### Search over strain along [0001] under uniaxial stress for a target mean nearest-neighbour distance in Hg2TeSe (R3m)

This section determines the strain along [0001] under uniaxial stress that gives Hg2TeSe (R3m) a mean nearest-neighbour distance of 2.745 Å, within 0.001 Å, from PBE calculations in GPAW. The available settings are limited to -2, -1, 0, +1 and +2 %.

Our starting point is +1 %, with a result of 2.759 Å. We know that stretching a crystal usually moves its atoms apart. As the present value is too high, the search continues with 0 % and obtains 2.754 Å. A linear estimate from the last two runs places the target near -1.8 %. We run the closest available setting, -2 %, and obtain 2.745 Å. The result meets the target of 2.745 Å within the tolerance, so the search stops after three runs.